The task is to find the biaxial strain in the (001) plane that puts the volume per atom of CoSi2 (fluorite) at 12.420 Å³, with a tolerance of 0.030 Å³. We calculate with PBEsol, using VASP. The available settings are -3, -1.5, 0, +1.5 and +3 %. There are no runs at any other setting.

The first calculation, at 0 %, yields 12.497 Å³. Current value: too high. The physics says that stretching a crystal usually gives it more volume, so the next setting is −3 %, and it yields 12.238 Å³. A linear estimate from the last two runs gives about −0.9 %. The closest available setting is −1.5 %, and it gives 12.359 Å³. Between −1.5 % and 0 % there is no further setting, and the target of 12.420 Å³ lies between their results. Neither is close enough. The nearest is −1.5 % with 12.359 Å³, and a straight line through the two results crosses 12.420 Å³ at about −0.8 %.